The aim is to find, among 8 films with (010) faces that contain arsenic, one with an ionisation energy of 5.6 eV, within 0.1 eV. Candidates are calculated one after another with HSE06@PBE in GPAW 26.7.0. The structures come from an earlier relaxation with LDA. For each candidate, the band gap is already known from previous calculations. The table lists these values.

| candidate | crystal structure | film | band gap (eV) |
|---|---|---|---|
| AlIn3As4(010) | Cm | 6.3 Å | 0.87 |
| AlGa2In2As5(010) | Cm | 8.2 Å | 1.67 |
| Al2In2As3P(010) | Cm | 10.2 Å | 1.45 |
| AlIn2As2P(010) | Cm | 4.1 Å | 2.37 |
| Ga2InAs3(010) | Imm2 | 18.3 Å | 1.23 |
| AlGa4As5(010) | Cm | 8.0 Å | 1.66 |
| GaAlAs2(010) | Cm | 4.0 Å | 2.62 |
| Ga3AlAs4(010) | Cm | 9.9 Å | 1.91 |

For films with (010) faces that contain arsenic, earlier results show that the ionisation energy is mostly higher where the band gap is larger. This helps in choosing which candidate to try.

The search starts with AlGa4As5(010), which gives 5.4 eV. Since the value is too low, AlIn2As2P(010) is chosen next for its larger band gap, 2.37 eV. It gives 5.8 eV. Joining the last two results by a straight line suggests a band gap of about 2.01 eV. Ga3AlAs4(010), at 1.91 eV, is the nearest remaining candidate and gives 5.6 eV. That matches the target of 5.6 eV, so this is the crystal sought. The search stops here.